Sequential PBE calculations in FLEUR MaX-R8.1 are used to identify, among 14 crystals that contain silver, a crystal with a maximum atomic spin moment of 1.39 μB within 0.05 μB.

Previously calculated densities of states near the Fermi level for all candidates are as follows.

| candidate | structure | DOS within 0.2 eV of the Fermi level (states/eV per atom) |
|---|---|---|
| MnCuAg2 | P4/mmm | 0.440 |
| Co2AgSn | Heusler | 1.292 |
| AlCoAg2 | Heusler | 1.161 |
| AgRu | R-3m | 1.269 |
| CoAg3 | R-3m | 0.700 |
| AlCoAgPt | P4mm | 0.899 |
| NiAg2O2 | R-3m | 0.510 |
| CoCu5Ag2 | P3m1 | 0.492 |
| CoNi3Ag2Sn2 | Pm | 0.789 |
| CoCuAg2 | R3m | 0.709 |
| CoAg3 | P-6m2 | 0.713 |
| AgRu | WC type | 1.200 |
| Co2Cu2Ag | R3m | 0.915 |
| Co2NiAg | Pmm2 | 1.173 |

Earlier results for crystals that contain silver show that a higher density of states near the Fermi level mostly accompanies a smaller maximum atomic spin moment. This trend guides the choice of candidates.

Starting with Co2AgSn, the maximum atomic spin moment is 0.90 μB. The value falls short of the target. AlCoAg2, whose density of states near the Fermi level is lower at 1.161 states/eV per atom, is calculated next. It gives 1.40 μB. This is the crystal that was sought, and the search ends.